Picking a crystal by its band gap from crystals of space group P3m1

Here the search runs over crystals, not settings: 9 crystals of space group P3m1, each calculated in turn with r2SCAN+D3(BJ) in GPAW 26.7.0, until one has a band gap of 2.25 eV within 0.05 eV. The structures themselves were relaxed with r2SCAN, not with the method used for the values. Here are the candidates with their known mean atomic mass:

| candidate | mean atomic mass (u) |
|---|---|
| MgZn2SeS2 | 49.69 |
| ZnCdHgTe3 | 126.86 |
| In6SbAs3P2 | 91.45 |
| ZnCdHgS3 | 79.09 |
| In2SbAs | 106.58 |
| In2SbP | 95.59 |
| ZnCdHgSe3 | 102.55 |
| Ga3AlAs4 | 66.98 |
| ZnCuTe2 | 96.03 |

In earlier results for crystals of space group P3m1, the band gap mostly falls as the mean atomic mass rises, so a higher mean atomic mass points to a smaller band gap. This guides our choice.

First comes In2SbAs: 0.00 eV. That is too low, so the next crystal should have a lower mean atomic mass: MgZn2SeS2, with 49.69 u. It gives 2.27 eV. That matches 2.25 eV closely enough, and we have found our crystal.